Our search covers 14 films with (11-20) faces that contain arsenic. The target is an electron affinity of 4.661 eV with a tolerance of 0.030 eV. Each step is one calculation with PBE in Quantum ESPRESSO. The band gap of each candidate has been calculated before. These results are collected below.

| candidate | crystal structure | film | band gap (eV) |
|---|---|---|---|
| Ga5As3P2(11-20) | R3m | 6.0 Å | 0.425 |
| CaCdAsCl(11-20) | P-6m2 | 9.3 Å | 1.515 |
| Al2GaAsP2(11-20) | P3m1 | 7.9 Å | 1.260 |
| AlGa2SbAs2(11-20) | P3m1 | 6.3 Å | 0.312 |
| GaInAsN(11-20) | – | 7 Å, As at the surface | 0.209 |
| ZnSnAs2(11-20) | P3m1 | 4.2 Å | 1.334 |
| Al2Ga3Sb3As2(11-20) | R3m | 6.4 Å | 0.203 |
| GaInAsP(11-20) | R3m | 12.4 Å | 0.941 |
| ZnSnAsP(11-20) | R3m | 8.3 Å | 0.376 |
| Al4Sb2AsP(11-20) | R3m | 10.5 Å | 0.584 |
| Ga2In3As4P(11-20) | R3m | 8.4 Å | 0.967 |
| AlIn4As3P2(11-20) | R3m | 8.5 Å | 1.115 |
| In4AsP2N(11-20) | R3m | 6.1 Å | 0.544 |
| Al3GaAs3P(11-20) | R3m | 6.0 Å | 0.382 |

Earlier results for films with (11-20) faces that contain arsenic show that those with a larger band gap mostly have a smaller electron affinity. We use this to guide the choice.

We start the search with ZnSnAsP(11-20) and obtain 4.524 eV.

We are below the target, so the next crystal should have a smaller band gap. GaInAsN(11-20) fits, with 0.209 eV, and gives 4.380 eV.

With GaInAsN(11-20) we moved away from the target, not toward it. The band gap is a guide, not a rule, so the search continues. We are below the target, so the next crystal should have a smaller band gap. Al2Ga3Sb3As2(11-20) fits, with 0.203 eV, and gives 4.670 eV.

That is close enough to 4.661 eV, and the search ends with this crystal.